Fermi velocity across crystals that contain antimony: search for a target value

We search 10 crystals that contain antimony for a Fermi velocity of 9.461 ×10⁵ m/s, within 0.300 ×10⁵ m/s, running r2SCAN+rVV10 in VASP on a single candidate at each step. A relaxation with rev-vdW-DF2 precedes these calculations and supplies the crystal structures.

The following table gives the mean atomic mass of the candidates, known before the search.

```json
[
  {"candidate": "CrSbCl", "structure": "P3m1", "mean atomic mass (u)": 70},
  {"candidate": "GaBSbN", "structure": "R3m", "mean atomic mass (u)": 54},
  {"candidate": "GaBSbP", "structure": "R3m", "mean atomic mass (u)": 58},
  {"candidate": "VGe2Sb", "structure": "R3m", "mean atomic mass (u)": 79},
  {"candidate": "GaBSbAs", "structure": "R3m", "mean atomic mass (u)": 69},
  {"candidate": "AlGaSbN", "structure": "R3m", "mean atomic mass (u)": 58},
  {"candidate": "Mn2SbBr", "structure": "R3m", "mean atomic mass (u)": 78},
  {"candidate": "SiSbBr", "structure": "P3m1", "mean atomic mass (u)": 77},
  {"candidate": "SiSbCl", "structure": "P3m1", "mean atomic mass (u)": 62},
  {"candidate": "SiSbI", "structure": "P3m1", "mean atomic mass (u)": 92}
]
```

The choice follows a trend in earlier results for crystals that contain antimony: where the mean atomic mass is higher, the Fermi velocity is mostly lower. The first candidate is GaBSbAs, with a Fermi velocity of 8.962 ×10⁵ m/s. Since the value is too low, the next choice is SiSbCl, with a lower mean atomic mass of 62 u. The calculation returns 4.204 ×10⁵ m/s. Contrary to the rule of thumb, SiSbCl lands further from the target, which shows that the mean atomic mass is not the only factor. We continue. To bring the result up toward the target, we choose a lower mean atomic mass: GaBSbN with 54 u, giving 11.109 ×10⁵ m/s. To bring the result down toward the target, we choose a higher mean atomic mass: GaBSbP with 58 u, giving 9.406 ×10⁵ m/s. This meets the target of 9.461 ×10⁵ m/s, and the search stops after four runs.